### Screening crystals that contain iodine for a specified band gap

This section searches 10 crystals that contain iodine for a band gap of 3.385 eV, with a tolerance of 0.100 eV. We compute the band gap of one candidate after another with RPBE in GPAW. Before these calculations, we relax the crystal structures with PBEsol. The table below gives the known mean atomic mass of each candidate.

```
candidate  structure  mean atomic mass (u)
Pt2IN          P-4m2                 132.8
InIO3           P6_3                  57.9
Sb2PIO        P4/nmm                  83.5
LiIO3           P6_3                  36.4
Sr2TiI2N2     I4/mmm                  72.1
AgIO4          I-42m                  49.8
K2WI3Br3         R3m                  98.0
K2TeI3Br3        R3m                  91.8
Ca2IN           R-3m                  55.3
LiI        rock salt                  66.9
```

The choice of the next candidate follows a trend seen in earlier results for crystals that contain iodine: a higher mean atomic mass mostly comes with a smaller band gap.

We begin with Sr2TiI2N2, which gives 0.299 eV. Too low a value calls for a lower mean atomic mass. With 36.4 u, LiIO3 fits, and its calculation yields 3.331 eV. The result meets the target of 3.385 eV, so this crystal is the one sought.